The question is which of 14 sheets that contain tin has a density of states near the Fermi level of 0.087 states/eV per atom, within 0.020 states/eV per atom. The density of states near the Fermi level is calculated for one candidate at a time with r2SCAN in VASP.

The table below lists the mean nearest-neighbour distance of each candidate, as known from earlier calculations.

| candidate | mean nearest-neighbour distance (Å) |
|---|---|
| TiTaSnSe6 | 2.55 |
| CuSn3O4 | 2.05 |
| SiSnTe | 2.90 |
| Ti2SnTeSe3S2 | 2.53 |
| ZrSnSe4 | 2.69 |
| SiSn2Te4Se2 | 2.70 |
| TiSnSe3S | 2.54 |
| MoSnTe4 | 2.83 |
| TaSnSe2S2 | 2.53 |
| TiSnTe2Se2 | 2.67 |
| ZrSn2Te4Se2 | 2.82 |
| HfSnTe2Se2 | 2.74 |
| HfSn2Te4Se2 | 2.80 |
| NbSnTe4 | 2.84 |

Among sheets that contain tin, the earlier results show a trend: a larger mean nearest-neighbour distance mostly comes with a higher density of states near the Fermi level. This tells us where to look.

First up is Ti2SnTeSe3S2, and its density of states near the Fermi level is 0.225 states/eV per atom. That is too high, so the next candidate should have a smaller mean nearest-neighbour distance: CuSn3O4, with 2.05 Å. It gives 0.099 states/eV per atom. That is within tolerance, so this crystal is the answer to the search.